**Selection from crystals that contain silicon by Debye temperature**

One candidate at a time, the Debye temperature of 13 crystals that contain silicon is calculated with r2SCAN in the unnamed code until one comes to 836.4 K, within 20.0 K.

Previously calculated volume per atom for each candidate:

| candidate | structure | volume per atom (Å³) |
|---|---|---|
| MgSiO3 | R3c | 8.362 |
| Si13Sn | R3 | 21.009 |
| Si7Ge3SnC5 | Cm | 14.528 |
| SiGe | wurtzite | 21.300 |
| Cu2SiTe3 | Imm2 | 26.028 |
| ZnCu2SiSe4 | I-4 | 21.131 |
| SiGe2SnO8 | Pm | 9.573 |
| VSi2 | P6_222 | 12.492 |
| Mg2SiGeO6 | R3 | 9.221 |
| Ti3SiN2 | Amm2 | 13.640 |
| Nb3Si | Pm-3n | 16.563 |
| SiSn4 | R-3m | 32.051 |
| ZrSiO4 | F-43m | 23.325 |

Among crystals that contain silicon, a larger volume per atom mostly goes with a lower Debye temperature, according to earlier results. The search uses this. The first candidate is MgSiO3, with a calculated Debye temperature of 1016.3 K. The value is above the target, so Ti3SiN2 comes next. Its volume per atom, 13.640 Å³, is larger, and its result is 409.6 K. The straight line through the last two results reaches the target at a volume per atom of about 9.927 Å³, and SiGe2SnO8 (9.573 Å³) is closest among those left. It gives 757.4 K. Joining the last two results by a straight line, the target corresponds to a volume per atom near 8.649 Å³. Next is Mg2SiGeO6, at 9.221 Å³, giving 820.4 K. This crystal meets the criterion, so no further candidates are checked.